The question here is which of 11 crystals that contain indium has a lattice thermal conductivity at 300 K of 75.6 W/(m K), within 1.0 W/(m K). We calculate the lattice thermal conductivity at 300 K one candidate at a time, with PET-OMat-S in UPET. For reference, the candidates and their Debye temperatures from earlier calculations are:

| candidate | structure | elastic Debye temperature (K) |
|---|---|---|
| Al2InAs3 | P3m1 | 315 |
| ScGaIn2O6 | P-6m2 | 479 |
| In3AsP2 | I-4m2 | 269 |
| AlGa2In2As5 | I-4m2 | 281 |
| InAs | wurtzite | 232 |
| Ga2InN3 | I-4m2 | 514 |
| GaIn2Sb3 | I-4m2 | 194 |
| AlIn2BiAs2 | Cm | 209 |
| In3SbP2 | I-4m2 | 237 |
| Ga2InSb3 | Imm2 | 218 |
| Al2InP2N | I-4m2 | 433 |

Earlier results for crystals that contain indium show that those with a higher Debye temperature mostly have a higher lattice thermal conductivity at 300 K. This guides which candidate to try next. First up is Ga2InSb3. The calculation gives a lattice thermal conductivity at 300 K of 10.4 W/(m K). Since we fell short, the next choice is Ga2InN3, with a higher Debye temperature of 514 K. Its result is 76.1 W/(m K). Since the value is within the tolerance, this is the crystal the search was meant to find.